Calculations with PBE+D3, performed in CP2K 2026.2, are used to locate the pressure at which MgGe2PbN4 (Cm) has a lattice parameter a of 8.87 Å, within 0.02 Å. Within this study, a crystal can be computed at 0, 2.5, 5, 7.5 and 10 GPa only.

A first calculation at 0 GPa yields 9.28 Å. It is well established that pressure usually shortens the lattice parameters. As the current result was too high, the setting 5 GPa was the sensible next choice, and it returned 9.04 Å. A straight line through the previous two results meets the target at approximately 8.5 GPa. Running at the nearest available setting, 7.5 GPa, gives 8.95 Å. Drawing a straight line through the last two points places the target near 9.7 GPa. The run is made at 10 GPa, the nearest possible setting, and returns 8.86 Å. This meets the target within the tolerance, and four runs were needed in all.